### Adjusting number of layers to reach a target minimum direct gap for ZnCl2 (R-3m)

This search looks for the number of layers at which the minimum direct gap of ZnCl2 (R-3m) equals 7.045 eV within 0.020 eV. Each run is a GLLB-SC calculation in GPAW. The geometries come from a prior relaxation carried out with rev-vdW-DF2. Runs are possible at 1, 2, 3 and 4 layers, and at no settings outside this list.

The run at 4 layers comes first and gives 6.891 eV. Run one was made at the extreme setting and fell short of the target. With the remaining settings all on one side, 3 layers came next. Its result was 6.947 eV.

Still short of the target, I go further in the same direction, to 2 layers, which gives 7.052 eV. That is within the tolerance, so the search stops here.